## Tuning the volume per atom of Cu3AsS4 (P-43m) by biaxial strain in the (111) plane

For Cu3AsS4 (P-43m), the biaxial strain in the (111) plane that gives a volume per atom of 18.65 Å³, within 0.03 Å³, is sought with r2SCAN calculations in the unnamed code. Only the settings 0, +1, +2 and +3 % are available for runs.

The first run, at 0 %, gives 18.18 Å³. Because stretching a crystal usually gives it more volume, a value that is too low points to +1 %. That setting gives 18.41 Å³.

On a straight line through the last two points, the target lies at about +2.0 %. A run at the nearest setting, +2 %, gives 18.63 Å³. That meets the target of 18.65 Å³ within tolerance. The search stops here, after three runs.